Search over strain along [100] under uniaxial stress for a target mean nearest-neighbour distance of AlGaSbAs (Pmm2)

We look for the strain along [100] under uniaxial stress that brings the mean nearest-neighbour distance of AlGaSbAs (Pmm2) to 2.5719 Å, to within 0.0010 Å, with PBE calculations run in CP2K 2026.2. Calculations are limited to the settings -2, -1, 0, +1 and +2 %.

We start at 0 % and obtain 2.5642 Å. So far the result is too low, and stretching a crystal usually moves its atoms apart. The search therefore moves to +2 % and obtains 2.5747 Å. A straight line through the last two runs reaches the target near +1.5 %. The nearest available setting is +1 %, which gives 2.5697 Å. Result: no suitable setting. The target 2.5719 Å falls between the results of the adjacent settings +1 % and +2 %, both outside the tolerance. Best is +1 %, with 2.5697 Å, and a linear estimate gives about +1.4 %.